### Which of the crystals that contain zirconium meets a target density?

Among 9 crystals that contain zirconium, we seek one with a density of 6.36 g/cm³ to within 0.10 g/cm³, calculating the density with PET-MAD-S 1.6 in UPET for one candidate at a time.

The mean atomic mass, already known for every candidate, is listed below.

```
candidate,structure,mean atomic mass (u)
ZrO2,I4_1/amd,41.07
Zr3CN,R-3,59.94
ZrSi7C8,P3m1,23.99
Zr2SiGeO8,Cmm2,34.26
ZrSeSN2,I-4m2,46.05
Zr3TaSi2Ge2,Pm,82.01
ZrSi4C5,P3m1,26.36
Sr3Mg2Zr3,P-4m2,73.14
ZrTiO4,Pmn2_1,33.85
```

Previous results for crystals that contain zirconium reveal a positive correlation: those with a higher mean atomic mass mostly exhibit a higher density. This informs the order of evaluation. For the first candidate, Zr3TaSi2Ge2, the calculated density is 7.79 g/cm³. Since the result lies above the target, the next candidate should have a lower mean atomic mass. The choice is Zr3CN (59.94 u), giving 6.66 g/cm³. With the value too high, a lower mean atomic mass is sought, and ZrSeSN2 (46.05 u) is selected. It returns 4.81 g/cm³. On the basis of the results obtained and the rule guiding the search, the sought crystal is expected to have a mean atomic mass between 46.05 u and 59.94 u. None of the remaining untested candidates falls within this interval, and the search therefore ends without a match after three runs. The closest result was obtained for Zr3CN, at 6.66 g/cm³.